Goal: among 15 crystals of space group I4/mcm, find one whose net spin moment per atom is 1.18 μB within 0.05 μB. Calculations use PBEsol in VASP 6.6.1, one crystal at a time.

Here is the mean nearest-neighbour distance of each candidate, taken from earlier calculations.

| candidate | mean nearest-neighbour distance (Å) |
|---|---|
| SrMnO3 | 2.04 |
| CrSb2 | 2.79 |
| Co2B | 2.10 |
| MnCo2 | 2.20 |
| Co2Ag | 2.25 |
| Cs3NiCl5 | 2.76 |
| Co2Ru | 2.24 |
| Fe5SiB2 | 2.08 |
| Mn2C | 2.07 |
| MgMnO3 | 1.91 |
| CaRuO3 | 2.03 |
| Co2Pd | 2.26 |
| MnZnO3 | 1.90 |
| Co2Rh | 2.28 |
| CaMnO3 | 1.98 |

We use a trend from earlier results for crystals of space group I4/mcm: where the mean nearest-neighbour distance is larger, the net spin moment per atom is mostly larger. We start with MnCo2, which gives 0.82 μB. The value is below the target. We move to a larger mean nearest-neighbour distance and try Co2Rh (2.28 Å), which gives 1.34 μB. A straight line through the last two results puts the target at a mean nearest-neighbour distance of about 2.26 Å. Of the remaining crystals, Co2Pd comes nearest (2.26 Å). It gives 1.35 μB. For Co2Pd, the value moved away from the target. The mean nearest-neighbour distance does not explain everything, so we keep searching. Since the result is too high, the next candidate has a smaller mean nearest-neighbour distance: Co2Ru, at 2.24 Å, giving 1.02 μB. That falls short. A larger mean nearest-neighbour distance should help, so we take Co2Ag with 2.25 Å. It yields 1.15 μB. That matches 1.18 μB. The search ends after five runs.